This part of the data set records a search for the pressure that brings the mean nearest-neighbour distance of GaIn3P4 (Pmmm) to 2.66 Å, to within 0.01 Å, using calculations with PBEsol in VASP 6.6.1. Runs can be carried out at 0, 1.5, 3 and 4.5 GPa and at no other settings.

At 1.5 GPa, the starting point, the calculation yields 2.69 Å. The result up to here was too high. Given that pressure usually brings the atoms closer together, the appropriate next setting was 3 GPa, and it gave 2.68 Å. Since the last change helped but did not go far enough, the next calculation is placed at 4.5 GPa, beyond the previous setting. It gives 2.66 Å. As this lies within the tolerance of the target, the search ended at this point.

For reference, the following table gives each of these runs in the sequence in which they were performed.

| pressure (GPa) | mean nearest-neighbour distance (Å) |
|---|---|
| 1.5 | 2.69 |
| 3 | 2.68 |
| 4.5 | 2.66 |